## Biaxial strain in the (100) plane needed to reach a target volume per atom for Al4SbAs3 (Pmm2)

Sought here is the biaxial strain in the (100) plane that gives Al4SbAs3 (Pmm2) a volume per atom of 23.931 Å³ within 0.040 Å³. The values come from PET-MAD-S 1.6 in UPET 0.3.1. Sampling is restricted to -2.4, -1.6, -0.8 and 0 %, with nothing in between.

First run: 0 %, giving 24.466 Å³.

It is known that stretching a crystal usually gives it more volume. With the current value too high, that points to -1.6 %, and the run there gives 23.937 Å³. The target of 23.931 Å³ is met within the tolerance, and the search is complete after two runs.